This search looks for the strain along [001] under uniaxial stress at which the density of AlInO3 (C2/m) comes to 5.240 g/cm³, to within 0.004 g/cm³. MACE-MPA-0+D3(BJ) calculations, run in MACE 0.3.16. The available settings are 0, +1.5, +3 and +4.5 %, and no others can be run.

Starting at 0 %: 5.274 g/cm³. Current result: too high. Because stretching a crystal usually lowers its density, +3 % is the setting to try next. The run gives 5.215 g/cm³. Drawing a line through the last two results gives about +1.7 %. At +1.5 % the result is 5.243 g/cm³. Close enough to the target of 5.240 g/cm³. Search finished.